**Dependence of the band gap of Sc2GaN3 (Immm) on pressure**

Calculations with CP2K at the PBEsol level are used to find the pressure at which Sc2GaN3 (Immm) has a band gap of 0.748 eV ± 0.004 eV. Runs exist for 0, 5, 10 and 20 GPa only. Other settings are not covered.

At 5 GPa, the first calculation yields 0.770 eV. This is too high. A single run does not show which direction lowers the value, so a second run is made at 10 GPa. It gives 0.750 eV. The result matches 0.748 eV within the tolerance. The search ends after two runs.